Which of these 10 crystals of space group Cm has a formation energy of -0.232 eV/atom, within 0.010 eV/atom? I calculate the formation energy one candidate at a time, with PBEsol in SIESTA.

Each candidate's mean nearest-neighbour distance, taken from earlier calculations, is shown below.

| candidate | mean nearest-neighbour distance (Å) |
|---|---|
| Ni3Sn2Sb2 | 2.58 |
| Al4GaSb5 | 2.67 |
| In4Sb3As | 2.75 |
| AlGa4As2P3 | 2.39 |
| In4SbAs2P | 2.62 |
| Si2Ge2Sn | 2.44 |
| HgSnPb2 | 3.16 |
| MgZnCdPbTe4 | 2.76 |
| Cu2HgPbSeS3 | 2.37 |
| Ti7TaSiC3 | 2.13 |

Earlier results for crystals of space group Cm show that those with a larger mean nearest-neighbour distance mostly have a higher formation energy. I use this to choose candidates.

The first calculation, for Ni3Sn2Sb2, gives -0.165 eV/atom. The result is above the target, so the next pick has a smaller mean nearest-neighbour distance. That is Si2Ge2Sn, with 2.44 Å, and it gives 0.067 eV/atom. Against expectation, Si2Ge2Sn ends up further from the target. Other things besides the mean nearest-neighbour distance matter. I carry on. With the last result too high, Ti7TaSiC3 follows (mean nearest-neighbour distance 2.13 Å, which is smaller), and it gives -0.470 eV/atom. Linear estimate: the target lies near a mean nearest-neighbour distance of 2.27 Å. The closest remaining candidate is Cu2HgPbSeS3 (2.37 Å), which gives -0.228 eV/atom. This crystal meets the target. Done after four runs.